Calculations with UPET 0.3.1 at the PET-MAD-S 1.6 level are employed to determine the biaxial strain in the (100) plane at which the density of CaClF (P4/nmm) equals 3.00 g/cm³ within 0.01 g/cm³. It should be kept in mind that the available settings are limited to 0, +1.2, +2.4 and +3.6 %.

The first run, at 0 %, gives 3.05 g/cm³. The result so far was too high, and since stretching a crystal usually lowers its density, the next run used +1.2 %, which gave 3.00 g/cm³. This value is within the tolerance of the target, so no further runs were needed, and the search was complete after two runs.